Using PBEsol in Quantum ESPRESSO, the biaxial strain in the (0001) plane was adjusted from run to run to bring the transverse speed of sound of AlN (wurtzite) to 5.890 km/s, within 0.008 km/s. The available settings are limited to 0, +1.5, +3 and +4.5 %.

The first run, at 0 %, gives 6.061 km/s. The first run used a setting at one end of the available range, and its value was too high. Only settings on one side therefore remain, and the next is +3 %, which gives 6.013 km/s. Still short of the target, though heading the right way. Continuing to +4.5 % gives 5.894 km/s. As this is close enough to the target of 5.890 km/s, no further runs were needed.

The following table sets out each of these runs in turn, from first to last.

| strain (%) | transverse speed of sound (km/s) |
|---|---|
| 0 | 6.061 |
| 3 | 6.013 |
| 4.5 | 5.894 |